The pressure at which SrCaSn2O6 (Fm-3m) attains a specified volume per atom

At which pressure does the volume per atom of SrCaSn2O6 (Fm-3m) reach 12.981 Å³, within 0.030 Å³? This is determined here through PET-OMAD-S calculations in UPET. Only the settings 0, 2.5, 5 and 7.5 GPa are accessible to the calculations.

Starting at 0 GPa, the value obtained is 13.182 Å³. At this stage the result is too high. It is known that pressure lowers the volume per atom. The search therefore moves to 2.5 GPa, where the value is 12.977 Å³. This meets the target within the tolerance. The search concludes after two runs. By interpolation, a value of precisely 12.981 Å³ corresponds to roughly 2.45 GPa.